# A search of crystals that contain molybdenum for a specified minimum direct gap

The task was to identify which of 9 crystals that contain molybdenum has a minimum direct gap of 1.4 eV within 0.1 eV. The minimum direct gap was computed successively for individual candidates with PBE in Quantum ESPRESSO. The crystal structures had previously been relaxed with rev-vdW-DF2. Below, each candidate is listed together with its known mean atomic mass.

```
candidate,structure,mean atomic mass (u)
CrMoO6,P2_1/m,30.49
MoO3,Pnma,35.99
W2Mo2Te5Se3,P3m1,119.54
WMo3Te3Se5,P3m1,104.11
WMo3Te6Se2,P3m1,116.27
MoSe2,P6_3/mmc,84.63
WMo3Te8,Imm2,124.37
WMoSe3S,P3m1,91.46
Mo4Te5SeS2,Pm,97.07
```

Among crystals that contain molybdenum, a higher mean atomic mass has mostly been found together with a smaller minimum direct gap in earlier results, and the selection of candidates was guided accordingly. We began with MoO3, for which the minimum direct gap is 2.6 eV. The value lies above the target. The next candidate, WMoSe3S, has a higher mean atomic mass of 91.46 u and gives 1.4 eV. As this value matches the target within the tolerance, the search ends with this crystal, after two runs in total.